Crystals that contain silicon: a search by band gap

The task is to find, among 15 crystals that contain silicon, a crystal whose band gap is 2.9 eV within 0.2 eV. I run PBEsol in ABINIT for one candidate after another. For each candidate, the formation energy is known from earlier work, and I collect the values in the following table.

```
candidate       structure  formation energy (eV/atom)
CaSi2            fluorite                        0.44
Zr2SiGeO8              Pm                       -2.74
Ta2Si              I4/mcm                       -0.60
Sc2TiSiO7              Cm                       -3.31
Si5Ge4Pb3C4            Pm                        0.46
Zr3SiO8              R-3m                       -3.16
HfWSi                Pnma                       -0.67
ZrSi2GeO8            Imm2                       -2.55
RuSi            CsCl type                       -0.72
Si2GeSnO8            Imm2                       -2.16
HfNiSi       half-Heusler                       -0.85
Si3SnO8             P-4m2                       -2.40
Hf3Si3N8               C2                       -1.35
ZrTaSi2              Immm                       -0.45
Si2N2O             Cmc2_1                       -1.77
```

In earlier results for crystals that contain silicon, the formation energy and the band gap mostly move in opposite directions: a higher formation energy usually means a smaller band gap. I let this guide the search. For Si5Ge4Pb3C4, the first candidate, I get a band gap of 0.0 eV. Since the value is too low, I move to Si2N2O, whose formation energy is lower at -1.77 eV/atom. The result is 5.0 eV. By a straight line through the two latest results, the target should lie at a formation energy near -0.83 eV/atom. The remaining crystal closest to this is HfNiSi (-0.85 eV/atom). Its result is 0.7 eV. From a linear estimate through the last two results, I expect the target near a formation energy of -1.32 eV/atom. The closest remaining candidate is Hf3Si3N8, at -1.35 eV/atom. It yields 1.7 eV. After four runs, I have not found the crystal I am looking for. The results so far and the rule that guided the search put its formation energy between -1.77 eV/atom and -1.35 eV/atom, but none of the candidates I have not yet tried falls in that range. The closest result was for Hf3Si3N8, at 1.7 eV.